## Tuning the mean nearest-neighbour distance of GaInSe2 (R3m) by pressure

Using SevenNet with SevenNet-0+D3(BJ), runs at several values of the pressure are made until the mean nearest-neighbour distance of GaInSe2 (R3m) is within 0.0030 Å of 2.5019 Å. Runs are available only at the following settings: 0, 2, 4 and 6 GPa.

At 0 GPa, the starting point, the result is 2.5668 Å. So far the result is too high. It is known that pressure usually brings the atoms closer together, which points the search toward 4 GPa. That run gives 2.5192 Å. A straight line through the last two runs reaches the target at about 5.5 GPa. The nearest available setting is 6 GPa, which gives 2.5001 Å. This is close enough to 2.5019 Å, so no further runs are needed.